Which of these 9 crystals with the Heusler structure that contain platinum has a formation energy of -0.569 eV/atom, within 0.020 eV/atom? We find out by calculating one candidate after another with r2SCAN in VASP 6.6.1. Here is the mean nearest-neighbour distance of each candidate, known from earlier calculations:

```
candidate,mean nearest-neighbour distance (Å)
AlCu2Pt,2.571
BePt2Si,2.554
BePt2Ge,2.605
CaCdPt2,2.904
BeGaPt2,2.583
LiIn2Pt,2.836
FeCo2Pt,2.542
LiGa2Pt,2.643
LiSc2Pt,2.852
```

Among crystals with the Heusler structure that contain platinum, a larger mean nearest-neighbour distance has mostly gone with a lower formation energy in earlier results, so the search uses that. The first crystal calculated is LiIn2Pt. Result: -0.600 eV/atom. Too low. So next a crystal with a smaller mean nearest-neighbour distance: LiGa2Pt, whose mean nearest-neighbour distance is 2.643 Å. It gives -0.657 eV/atom. The result for LiGa2Pt moved away from the target, against the rule of thumb. So the mean nearest-neighbour distance is not all that counts. The search goes on. Since that is too low, we pick a crystal with a smaller mean nearest-neighbour distance, namely BeGaPt2 at 2.583 Å. It gives -0.559 eV/atom. This is the crystal that was sought, with a value matching -0.569 eV/atom.